### Screening crystals that contain zinc for a given formation energy

Which of 10 crystals that contain zinc has a formation energy of -1.5440 eV/atom, within 0.0700 eV/atom? We answer this by calculating the formation energy of one candidate after another with r2SCAN+rVV10 in the unnamed plane-wave code. Earlier calculations provide the volume per atom of each candidate, listed as follows.

<table>
<tr><th>candidate</th><th>structure</th><th>volume per atom (Å³)</th></tr>
<tr><td>HfTiZn2O6</td><td>R3</td><td>10.768</td></tr>
<tr><td>ZnHgI4</td><td>P-4m2</td><td>37.909</td></tr>
<tr><td>Y2ZnNiO6</td><td>R-3</td><td>10.581</td></tr>
<tr><td>ZnFeC2O6</td><td>R-3</td><td>9.353</td></tr>
<tr><td>Mg3ZnO4</td><td>Pm-3m</td><td>9.344</td></tr>
<tr><td>ZnSnO2</td><td>P2_1/m</td><td>14.724</td></tr>
<tr><td>Mg2Zn2Cd2Se5S</td><td>P3m1</td><td>25.002</td></tr>
<tr><td>Mg2ZnCdS4</td><td>P4/mmm</td><td>17.914</td></tr>
<tr><td>ZnS</td><td>wurtzite</td><td>19.360</td></tr>
<tr><td>MgZn2Sn3O6</td><td>P3m1</td><td>15.754</td></tr>
</table>

Earlier results for crystals that contain zinc show that those with a larger volume per atom mostly have a higher formation energy. This guides the choice of candidates. For ZnS, the first candidate, the formation energy comes out as -1.0258 eV/atom. Being above the target, the result calls for a smaller volume per atom. The next candidate, MgZn2Sn3O6 at 15.754 Å³, gives -1.4874 eV/atom. It is the crystal that was looked for, and the search ends here.